### How to screen crystals of space group P3m1 that contain sulfur for a target band gap

Using PW91 in FLEUR, we will calculate the band gap of 14 crystals of space group P3m1 that contain sulfur one by one until we find one at 2.562 eV, allowing a deviation of 0.080 eV. Before these calculations, the crystal structures had been relaxed with PBE.

Before starting, here is the mean atomic mass of each candidate, which is already known.

| candidate | mean atomic mass (u) |
|---|---|
| ZnCdSeS | 72.21 |
| CdPbSeS | 107.66 |
| Mg2ZnS3 | 35.03 |
| ZnHg2S3 | 93.79 |
| InAgSO | 67.69 |
| Cd3HgSeS3 | 89.12 |
| ZnHg2SeS2 | 101.61 |
| Cd2HgSeS2 | 94.75 |
| ZnPb2S3 | 95.99 |
| Zn3HgSeS3 | 71.49 |
| ZnS | 48.72 |
| ZnCd2S3 | 64.40 |
| Zn3CdS4 | 54.60 |
| CdHgSeS | 106.01 |

Earlier results for crystals of space group P3m1 that contain sulfur show that those with a higher mean atomic mass mostly have a smaller band gap. We can use this to guide the choice.

1. First on the list is ZnHg2SeS2, which gives a band gap of 0.000 eV.
2. This is too low, so a crystal with a lower mean atomic mass is taken next: Mg2ZnS3, with 35.03 u. It gives 2.511 eV.

This is the crystal we were looking for, so the search is finished.